For CoPtIrRuSi8 (Pmm2), we vary the biaxial strain in the (001) plane and calculate the mean nearest-neighbour distance with PBEsol in the unnamed plane-wave code until it meets 2.3751 Å, within 0.0010 Å. For this question, the workflow performs runs at -2.4, -1.2, 0, +1.2 and +2.4 % and at no intermediate setting.

At -2.4 %, the first calculation yields 2.3532 Å. The value so far is too low. Since stretching a crystal usually moves its atoms apart, the search moves to -1.2 %, which gives 2.3565 Å. The direction is right, the step too small. A run further on, at +1.2 %, yields 2.3662 Å. The last two runs, joined by a straight line, point to roughly +3.4 %. At +2.4 %, the nearest available setting, the result is 2.3745 Å. This lies within the tolerance of the target, so the search ends here.